The task is to find, among 10 crystals that contain molybdenum, a crystal with a density of 5.48 g/cm³, to within 0.50 g/cm³. Each candidate is calculated separately with PBEsol in the unnamed code.

The table below gives the mean atomic mass of each candidate, which is known in advance.

```
candidate          mean atomic mass (u)
TaMo5 (P4/mmm)                    110.1
VMo3 (Fm-3m)                       84.7
W3Mo2N5 (Cm)                       81.3
W3Mo (P4/mmm)                     161.9
Sr2MoO4 (I4/mmm)                   47.9
WMo (C2/m)                        139.9
TiNb2MoS8 (Cm)                     48.8
Ta2HgMo (Heusler)                 164.6
Al5Mo (R32)                        38.5
Mo2N (rutile)                      68.6
```

Among crystals that contain molybdenum, a higher mean atomic mass has mostly gone with a higher density in earlier results. This helps us decide which candidate to try.

We begin with Mo2N. Its density comes out as 9.39 g/cm³.

The value is above the target. We therefore choose Al5Mo, which has a lower mean atomic mass of 38.5 u, and obtain 4.21 g/cm³.

A straight line through the last two results puts the target at a mean atomic mass of about 45.9 u. Of the crystals left, Sr2MoO4 comes nearest, with 47.9 u. It gives 5.78 g/cm³.

We stop at Sr2MoO4. Its value of 5.78 g/cm³ meets the target of 5.48 g/cm³, after three runs in total.